The target is a mean nearest-neighbour distance of 1.645 Å for BeO (wurtzite), within 0.001 Å. The setting to vary is pressure. Each run uses PBEsol in Quantum ESPRESSO 7.5. The settings at which a calculation may be performed are restricted to 0, 3, 6 and 12 GPa.

The search begins at 3 GPa. There the value is 1.638 Å.

So far the result was too low. It is known that pressure usually brings the atoms closer together. That pointed to 0 GPa as the next setting. The run gave 1.645 Å.

The target is 1.645 Å, and this is within the tolerance. We stop here.